### Finding a chosen elastic constant C13 among crystals of space group R-3

The target is an elastic constant C13 of 45.80 GPa, within 2.00 GPa. There are 11 crystals of space group R-3 to choose from. Candidates are calculated one by one, using SevenNet-l3i5 in SevenNet. For each candidate, the formation energy has already been calculated. The values are collected below.

```
candidate      formation energy (eV/atom)
La2SnPbO6                          -2.379
Li16Sb2N8O                         -0.606
GaIn3O6                            -1.601
Na2TaNbO6                          -2.529
LiBiO3                             -1.195
NiMo6Te8                           -0.139
La2AlBiO6                          -2.689
La2YAlO6                           -3.319
Li8GeO6                            -1.859
Na2Ca6BiSbO12                      -2.260
Lu6AlGaO12                         -3.378
```

Earlier results cover crystals of space group R-3. In them, the elastic constant C13 is mostly lower where the formation energy is higher. This helps decide which candidate to try.

1. The search begins with Na2Ca6BiSbO12. The elastic constant C13 is 41.65 GPa.
2. The value is too low. The next crystal, La2SnPbO6, has a lower formation energy: -2.379 eV/atom. It gives 44.92 GPa.

The value lies within the tolerance. The crystal we wanted has been found.